For ZnGeP2 (P-4m2), we want the share of Ge replaced by Si that gives a longitudinal speed of sound of 6.222 km/s within 0.050 km/s. Calculations with PBEsol in the unnamed plane-wave code settle this. Runs are possible only at the following settings: 0, 33.3, 66.7 and 100 %.

Starting at 0 %, we get 5.988 km/s. Since the first run already used a setting at the edge of the range and gave too low a value, only one direction is left. The run with 66.7 % gives 6.558 km/s. A straight line through the two latest results hits the target at about 27 %. The closest setting is 33.3 %, with a result of 6.255 km/s. That is within the tolerance, which ends the search after three runs.